The band gap of KAsO3 (Fd-3m) is to be brought to 0.486 eV, within 0.040 eV, by choosing the pressure. The calculations use VASP with PBE+D3(BJ). Before these calculations, the structures were relaxed with PBE. Calculations can be done at 0, 8, 12 and 16 GPa and at no other setting.

At 0 GPa, the first run gives 0.000 eV.

A value that is too low at the outermost setting leaves a single direction open. The search therefore continues with 8 GPa and obtains 0.269 eV.

The last two runs, joined by a straight line, point to about 14.5 GPa. At 16 GPa, the nearest setting available, the result is 0.713 eV.

A straight line through the two latest results crosses the target near 11.9 GPa. The closest available setting is 12 GPa, and it yields 0.495 eV.

With this value the target of 0.486 eV is met, and no further run is needed.